## Biaxial strain in the (010) plane required for a target volume per atom in ZnCd2C3N6 (C2/m)

The question was at which biaxial strain in the (010) plane the volume per atom of ZnCd2C3N6 (C2/m) reached 12.242 Å³, within 0.020 Å³. It was answered with PBEsol calculations in the unnamed plane-wave code. Runs were available for -1, 0, +1 and +2 %, and only for these.

The first run, at 0 %, gave 12.116 Å³.
The value so far was too low. Because stretching a crystal usually gives it more volume, the next run used +2 %, which gave 12.352 Å³.
A linear estimate from the last two runs put the target at about +1.1 %. The run was made at +1 %, the closest setting available, and gave 12.229 Å³.
This lay close enough to 12.242 Å³, and the search was ended after three runs.